The question is which of these 11 crystals that contain manganese has a mean nearest-neighbour distance of 2.3952 Å, within 0.0200 Å. The mean nearest-neighbour distance is calculated with PBEsol in VASP 6.6.1, one candidate at a time.

The following list gives the mean atomic mass of each candidate, known in advance.

| candidate | structure | mean atomic mass (u) |
|---|---|---|
| BaMnSbP | I4/mmm | 86.25 |
| MnAlSi | P4/nmm | 36.67 |
| Mn2GaCo4Si | P4/mmm | 55.43 |
| Mn6ZnAlC2 | P4/mmm | 44.60 |
| MnZn2Al2Ni3 | P4/mmm | 51.97 |
| MnFe5Ni6 | P4/mmm | 57.19 |
| KMnP | P4/nmm | 41.67 |
| SrMgMn2O5 | Pmmm | 33.53 |
| MnFeNi3Pd3 | P4mm | 75.77 |
| ScTaNb2Mn2 | Imm2 | 86.93 |
| MnCoRhGe | F-43m | 72.35 |

Earlier results for crystals that contain manganese show that those with a higher mean atomic mass mostly have a larger mean nearest-neighbour distance. That guides the choice of the next candidate. First up is MnFeNi3Pd3. Its mean nearest-neighbour distance comes out at 2.5130 Å. That is too high, so the next pick has a lower mean atomic mass: MnCoRhGe, with 72.35 u. It gives 2.5324 Å. This run on MnCoRhGe did not follow the expected trend, so the mean atomic mass is not the only thing that counts. The search continues. To bring the value down, the next candidate has a lower mean atomic mass: Mn2GaCo4Si (55.43 u). The result is 2.4069 Å. With this result inside the tolerance, the search is complete after three runs.